Which of 15 crystals of space group Cc reaches a minimum direct gap of 1.00 eV, within 0.10 eV? LDA calculations in GPAW test one candidate at a time. Before these calculations, the crystal structures had been relaxed with PBEsol. Below, the mean atomic mass of each candidate, known in advance.

```json
[
  {"candidate": "In2S3", "mean atomic mass (u)": 65.16},
  {"candidate": "Ga2CdO4", "mean atomic mass (u)": 45.12},
  {"candidate": "SrGa2O4", "mean atomic mass (u)": 41.58},
  {"candidate": "Ga2PbO4", "mean atomic mass (u)": 58.66},
  {"candidate": "Ga2S3", "mean atomic mass (u)": 47.13},
  {"candidate": "Si2GeN4", "mean atomic mass (u)": 26.40},
  {"candidate": "BaGa2O4", "mean atomic mass (u)": 48.68},
  {"candidate": "Si3Ge3N8", "mean atomic mass (u)": 29.59},
  {"candidate": "SiGeN2O", "mean atomic mass (u)": 28.95},
  {"candidate": "SiO2", "mean atomic mass (u)": 20.03},
  {"candidate": "AlGaInN3", "mean atomic mass (u)": 42.26},
  {"candidate": "Al2S3", "mean atomic mass (u)": 30.03},
  {"candidate": "InSbSe3", "mean atomic mass (u)": 94.70},
  {"candidate": "HfSi2N4", "mean atomic mass (u)": 41.53},
  {"candidate": "AlGaSbN3", "mean atomic mass (u)": 43.41}
]
```

For crystals of space group Cc, earlier results suggest that the minimum direct gap is mostly smaller where the mean atomic mass is higher, so the choice follows the mean atomic mass. The first candidate, HfSi2N4, gives 2.00 eV. To come down, the next choice is Ga2PbO4, whose mean atomic mass of 58.66 u is higher. It gives 3.44 eV. Moving away from the target, Ga2PbO4 shows that mean atomic mass is not the only factor. The search goes on. To come down, the next choice is InSbSe3, whose mean atomic mass of 94.70 u is higher. It gives 1.01 eV. InSbSe3 meets the target with 1.01 eV, after three runs.